This report tracks a search: we vary the pressure for AuBiH4 (Cmmm) until its lattice parameter b reaches 6.72 Å within 0.03 Å, calculating with LDA in VASP 6.6.1. At present the workflow accepts just the settings 0, 1.5, 3, 4.5 and 6 GPa.

We begin with a run at 0 GPa, which gives 7.30 Å.

The last run leaves the value too high. It is known that pressure usually shortens the lattice parameters. Accordingly, the next run takes 1.5 GPa, giving 7.21 Å.

The direction is right and the step too small. We go on to 3 GPa and get 6.88 Å.

Still short of the target, we push further to 4.5 GPa, which gives 6.77 Å.

We move in the right direction but fall short, so the next run is at 6 GPa, further on. It yields 6.70 Å.

That meets the tolerance, and the search for 6.72 Å ends here.